Which biaxial strain in the (10-10) plane gives Mo2C (CdI2 type) an in-plane stress of 4.2 GPa, within 0.9 GPa? We answer this with PBEsol calculations in the unnamed code. The answer has to come from a fixed set of settings, because runs are possible only at -1.5, -0.75, +0.75 and +1.5 %.

The first run, at -1.5 %, gives -9.2 GPa.
The last value is too low, and more stretching needs more tensile stress. So we step to -0.75 %, where the calculation returns -4.5 GPa.
If we draw a straight line through the last two results, it hits the target near +0.64 %. At +0.75 %, the nearest setting, we obtain 4.2 GPa.
This is within the tolerance, so the search stops here.